This search goes through 16 crystals of space group C2 that contain tin looking for a bulk modulus of 122.29 GPa within 3.00 GPa. The bulk modulus of each candidate comes from a separate PET-OMat-S calculation in UPET 0.3.1. The table below lists the volume per atom of each candidate, taken from earlier calculations.

| candidate | volume per atom (Å³) |
|---|---|
| In2CuAuSn6 | 25.3 |
| Sn9Pb | 29.0 |
| Si4Ge6SnPb | 24.9 |
| Si2Ge3Sn6Pb | 30.8 |
| Ge3Sn3N8 | 13.5 |
| Zn2Sn2As3P | 25.5 |
| In4CuAuSn4 | 25.1 |
| Cd2Sn2As3P | 28.7 |
| GeSnPb6C4 | 24.4 |
| ZnCuAgSnSe4 | 25.5 |
| Ga4Co6GeSn3 | 14.9 |
| In4NiAuSn4 | 24.4 |
| In2CoAuSn6 | 24.4 |
| TiSn3Se2S6 | 24.3 |
| SiGe3Sn6Pb2 | 32.8 |
| CoCu2SnTe4 | 28.2 |

For crystals of space group C2 that contain tin, earlier calculations suggest that as volume per atom rises, bulk modulus tends to fall. The choice of the next candidate follows this trend.

We start with In4CuAuSn4, which gives 47.90 GPa. That is too low, so we move to a crystal with a smaller volume per atom: Ge3Sn3N8, at 13.5 Å³. It gives 124.76 GPa. This crystal meets the target within the tolerance. The search took two runs in total.